### Tuning the lattice parameter a of MgZnSeS (R3m) through the share of Zn replaced by Cd

Using PBE in VASP, we search for the share of Zn replaced by Cd that gives MgZnSeS (R3m) a lattice parameter a of 6.9923 Å, within 0.0200 Å. The choice is limited to 0, 33.3, 66.7 and 100 %, because runs were possible only at these settings.

The first run, at 33.3 %, gives 7.0848 Å. This is too high, and one run does not show which way to go, so a second run is made at 66.7 %. It gives 7.1951 Å. From a straight line through the last two runs, the target should be reached near 5 %. The run at 0 %, the nearest available setting, gives 6.9805 Å. The result lies close enough to 6.9923 Å to count as a match, and the search stopped here.